### Selection of a crystal with a target substitution energy from chlorine-doped crystals that contain sulfur

Calculations with PBE+D3(BJ) in GPAW are used to identify which of 8 chlorine-doped crystals that contain sulfur has a substitution energy of -0.584 eV, within 0.040 eV. The candidates are treated one at a time. Values of the distance to the site's neighbours, known from earlier calculations, are tabulated below for all candidates.

```
candidate	crystal structure	defect	mean distance to neighbours (Å)
Hf2TeSe2S	P3m1	Cl-doped, +1.2% biaxial strain in the (0001) plane, cell of 24 atoms	2.70
Ga3InSe3S	P3m1	Cl-doped, cell of 32 atoms	2.61
Sn2SeS3	P2/m	Cl-doped, cell of 24 atoms	2.76
Mo4Se7S	P3m1	Cl-doped, cell of 36 atoms	2.48
TaWSe3S	P3m1	Cl-doped, cell of 24 atoms	2.56
W3MoSe3S5	P3m1	Cl-doped, cell of 36 atoms	2.50
Zr2SeS3	P3m1	Cl-doped, cell of 24 atoms	2.67
ZrHf2S6	P-3m1	Cl-doped, cell of 36 atoms	2.66
```

For chlorine-doped crystals that contain sulfur, earlier results indicate that the substitution energy is mostly lower where the distance to the site's neighbours is larger. The choice of the next candidate follows this.

For Cl-doped Mo4Se7S, the first candidate, the calculated substitution energy is 0.648 eV. This is too high, so a crystal with a larger distance to the site's neighbours is taken next: Cl-doped Hf2TeSe2S, whose distance to the site's neighbours is 2.70 Å. It gives 0.171 eV. The result lies above the target. Moving to a larger distance to the site's neighbours, the next candidate is Cl-doped Sn2SeS3, at 2.76 Å, and it gives -0.610 eV. This crystal is therefore the one sought, and the search ends.